Finding the pressure at which CaGa2 (P6_3/mmc) reaches a target lattice parameter a

To locate the pressure at which CaGa2 (P6_3/mmc) attains a lattice parameter a of 4.408 Å within 0.002 Å, we performed r2SCAN calculations in the unnamed code at several settings. Within the present set of calculations, the setting can take only the values 0, 0.5, 1 and 2 GPa, and values in between are not accessible.

The search opens with a run at 1 GPa, which gives 4.425 Å. As the current result is too high and pressure usually shortens the lattice parameters, the search continues on the side this indicates, with 2 GPa. That run gives 4.407 Å. Since this falls inside the tolerance, the search ends, after two runs in total.